This search asks which pressure gives In2Ag4SnSb (Pmm2) a change in volume per atom of −6.0 %, within 0.3 %. The calculations are done with PBE+D3 in CP2K 2026.2. Runs can be done at 1.5, 3, 4.5 and 6 GPa, but not at any setting in between or beyond.

We start at 3 GPa and get −4.1 %.

That is too high, and one run does not show which way to go, so a second run is made at 4.5 GPa. It gives −5.8 %. That is close enough to the target of −6.0 %, so the search ends after two runs.